## Crystals that contain tantalum: selection by mean nearest-neighbour distance

Search across 12 crystals that contain tantalum. Target mean nearest-neighbour distance: 2.07 Å ± 0.03 Å. Each candidate is run with PBE in SIESTA. Mean atomic mass is already known for all candidates:

```json
[
  {"candidate": "TaAl3 (I4/mmm)", "mean atomic mass (u)": 65.47},
  {"candidate": "HfTaN2 (R3m)", "mean atomic mass (u)": 96.86},
  {"candidate": "TaSiC2 (R3m)", "mean atomic mass (u)": 58.26},
  {"candidate": "Ta4S5O5 (P-1)", "mean atomic mass (u)": 68.86},
  {"candidate": "HfTaC2 (R-3m)", "mean atomic mass (u)": 95.87},
  {"candidate": "TaNbV2O8 (Immm)", "mean atomic mass (u)": 41.98},
  {"candidate": "YTaW2Mo2 (Imm2)", "mean atomic mass (u)": 138.24},
  {"candidate": "Zr2TaWN2 (P4mm)", "mean atomic mass (u)": 95.88},
  {"candidate": "Ta3Nb4C7 (C2/m)", "mean atomic mass (u)": 71.33},
  {"candidate": "Ta2MoN3 (P-6m2)", "mean atomic mass (u)": 83.31},
  {"candidate": "K2TaNbO6 (Fm-3m)", "mean atomic mass (u)": 44.80},
  {"candidate": "Ta2Nb2WMoP6 (Amm2)", "mean atomic mass (u)": 84.45}
]
```

For crystals that contain tantalum, a higher mean atomic mass has mostly gone with a larger mean nearest-neighbour distance in earlier results. That trend steers the selection.

First candidate: Zr2TaWN2. Mean nearest-neighbour distance: 2.25 Å.

This is too high, so a crystal with a lower mean atomic mass comes next: Ta2MoN3, whose mean atomic mass is 83.31 u. It gives 2.22 Å.

Result too high. Next candidate Ta4S5O5, mean atomic mass 68.86 u, lower than before. Result 2.07 Å.

The result is close enough to 2.07 Å, so this crystal is the one. Search finished.